**Searching crystals that contain sulfur for a target minimum direct gap**

The question here is which of 11 crystals that contain sulfur has a minimum direct gap of 1.7 eV, within 0.1 eV. We calculate the minimum direct gap one candidate at a time, with PBEsol in VASP.

For reference, the candidates and their mean nearest-neighbour distances from earlier calculations are:

```
candidate   structure  mean nearest-neighbour distance (Å)
MgSO4            Pnma                                 1.56
Mg6Te2Se3S       P3m1                                 2.58
Mg5TeSe2S2       Imm2                                 2.52
Cd5SeS4            Cm                                 2.54
Al2Au2SeS3         C2                                 2.31
Li4SiCS6           C2                                 2.07
Be3CdSe2S2       P3m1                                 2.18
Mg3Al2S6           R3                                 2.30
In2S3            P6_1                                 2.46
ZnBeS2          P-6m2                                 2.17
Be5SeS4         I-4m2                                 2.11
```

In earlier results for crystals that contain sulfur, the minimum direct gap was mostly smaller where the mean nearest-neighbour distance was larger. We use that to pick the next candidate.

We start with Mg6Te2Se3S, which gives 1.5 eV.

Too low, so we pick a candidate with a smaller mean nearest-neighbour distance. Cd5SeS4 has 2.54 Å and gives 0.8 eV.

For Cd5SeS4, the value went the wrong way despite the rule of thumb. The mean nearest-neighbour distance does not tell the whole story. We need to go up, so we try Al2Au2SeS3, whose mean nearest-neighbour distance of 2.31 Å is smaller. The calculation gives 1.9 eV.

The result is above the target. Next is In2S3, whose mean nearest-neighbour distance is larger at 2.46 Å, and it comes out at 1.7 eV.

This is the crystal we were looking for, and the search ends here.